Which of the crystals that contain magnesium has the wanted formation energy

The task is to find, among 10 crystals that contain magnesium, a crystal with a formation energy of -1.00 eV/atom, give or take 0.06 eV/atom. We compute the candidates one by one with HSE06 in VASP. Earlier calculations give the volume per atom of each candidate. They are listed below.

| candidate | volume per atom (Å³) |
|---|---|
| MgHgS2 (R-3m) | 24.3 |
| MgZnSe2 (I-42d) | 24.7 |
| MgPb2S3 (Immm) | 23.6 |
| MgGeAs2 (I-42d) | 24.6 |
| YMgNO (P4/mmm) | 12.6 |
| Na2MgSnSe3S (Cm) | 28.9 |
| Mg5TeS4 (I4/m) | 19.2 |
| Ca2MgSbN (P4/mmm) | 20.7 |
| MgGeBi2 (I-42d) | 34.2 |
| MgInSb (half-Heusler) | 29.4 |

Earlier results for crystals that contain magnesium show that a larger volume per atom mostly goes with a higher formation energy. This guides the choice.

1. First candidate: YMgNO, with -2.21 eV/atom.
2. This is too low, so we pick a crystal with a larger volume per atom: MgPb2S3, at 23.6 Å³. It gives -0.82 eV/atom.
3. A line through the last two points suggests a volume per atom of roughly 22.2 Å³. Among those left, Ca2MgSbN is closest at 20.7 Å³ and gives -1.00 eV/atom.

That is the crystal we were after. The search ends.